This section asks one question. What strain along a shortest lattice vector under uniaxial stress gives MnI2 (single layer) an ionisation energy of 5.46 eV, within 0.01 eV? Runs with PBEsol in VASP 6.6.1 settle it. The available settings are -2, -1, 0, +1 and +2 %. No others can be used.

The search begins at 0 %, with a result of 5.35 eV.

The result falls short of the target. We need a second point to find the direction. At -2 % we get 5.24 eV.

A straight line through the last two runs reaches the target at about +2.0 %. The nearest available setting is +2 %. It gives 5.47 eV.

This matches the target within the tolerance, so the search ends after three runs.